The question was which of 9 crystals of four elements has a density of 4.45 g/cm³, within 0.20 g/cm³. The density was calculated with PET-OMat-S in UPET, for one candidate at a time.

The candidates are listed below together with their mean atomic mass, known from before.

```
candidate	structure	mean atomic mass (u)
Ca2TiVO6	P4/mmm	27.50
Ni3PtSi2Ge2	Pm	71.57
SiGeSn2N4	Cm	49.27
NaLiBrCl	R3m	36.32
NbAlWC	P-3m1	78.93
Li2TaNbO6	Amm2	38.37
Al2InAs2P	Imm2	58.27
Co3NiCu3Ag	P-6m2	66.75
MnZnCdTe3	Imm2	102.59
```

In the search, use was made of earlier results for crystals of four elements, which show that a higher density is mostly found together with a higher mean atomic mass. A value of 2.74 g/cm³ was obtained for NaLiBrCl, the first candidate. Too low a result was obtained, and the next candidate, SiGeSn2N4, was picked for its higher mean atomic mass of 49.27 u. Its result is 5.99 g/cm³. A linear estimate from the last two results places the target at a mean atomic mass of about 43.13 u. The nearest remaining candidate is Li2TaNbO6, at 38.37 u, which gave 4.43 g/cm³. With this value the target of 4.45 g/cm³ is reached within the tolerance, and this crystal was taken as the answer after three runs.